Using r2SCAN in the unnamed plane-wave code, we calculated the shear modulus for one candidate at a time in order to find which of 9 crystals of space group P4/mmm reaches 40.4 GPa within 3.0 GPa.

The volume per atom of each candidate, as obtained in earlier calculations, appears in the table below.

<table>
<tr><th>candidate</th><th>volume per atom (Å³)</th></tr>
<tr><td>Al3Ag</td><td>16.25</td></tr>
<tr><td>Th2AsP</td><td>23.45</td></tr>
<tr><td>GeSnPb2Se4</td><td>27.37</td></tr>
<tr><td>HfTiB2</td><td>12.91</td></tr>
<tr><td>Al2RhIr</td><td>13.30</td></tr>
<tr><td>MgTiCo6C2</td><td>10.35</td></tr>
<tr><td>Ti3Cu2Mo</td><td>14.81</td></tr>
<tr><td>NiAgIr2</td><td>14.02</td></tr>
<tr><td>ZnCo2Si</td><td>10.81</td></tr>
</table>

Among crystals of space group P4/mmm, earlier results show that a larger volume per atom generally goes with a lower shear modulus. This trend guided the choice of candidates.

The first candidate, Al3Ag, gave a shear modulus of 47.5 GPa.

With the result above the target, the search moved to Th2AsP, whose volume per atom is larger at 23.45 Å³, and obtained 37.7 GPa.

This crystal thus satisfies the target of 40.4 GPa and concludes the search.